## Which of the crystals of space group P3m1 that contain sulfur has the wanted minimum direct gap

Using revPBE in VASP 6.6.1, we calculate the minimum direct gap of 9 crystals of space group P3m1 that contain sulfur one by one until a value of 1.545 eV, within 0.040 eV, is found.

The table below gives the mean atomic mass of each candidate, which is known beforehand.

```
candidate  mean atomic mass (u)
Zn5SnS6                    53.2
Zn5PbS6                    60.5
Zn5HgS6                    60.0
MgZn5S6                    45.3
MgPb2SeS2                  97.0
SnPb2SeS2                 112.7
Zn5CdS6                    52.6
GePb2SeS2                 105.0
Mg4Te2SeS                  57.9
```

Among crystals of space group P3m1 that contain sulfur, a higher mean atomic mass mostly goes with a smaller minimum direct gap, as earlier results show. This tells us which candidates to try first.

Starting with MgPb2SeS2, we obtain a minimum direct gap of 0.877 eV.

This is too low, so the next candidate should have a lower mean atomic mass. We take Zn5PbS6, with a mean atomic mass of 60.5 u, and obtain 1.391 eV.

A straight line through the last two results puts the target at a mean atomic mass of about 49.6 u. Of the candidates left, Zn5CdS6 comes nearest, at 52.6 u, and it gives 1.571 eV.

Zn5CdS6 meets the target with 1.571 eV, after three runs.